Question: at which share of P replaced by As does the lattice parameter a of Cs4Sb3P3 (Cm) reach 10.15 Å, within 0.01 Å? Calculations with PET-OMat-S in UPET 0.3.1 are used to find out. Runs can be done only at 0, 33.3, 66.7 and 100 %.

First run at 0 %: 9.99 Å. Too low on the first run, which already used an extreme setting. The remaining choices all lie on one side. Trying 33.3 %: 10.05 Å. On a linear estimate the target lies at about 89 %. The closest setting that can be run is 100 %: 10.16 Å. Close enough to 10.15 Å. Stopped after three runs.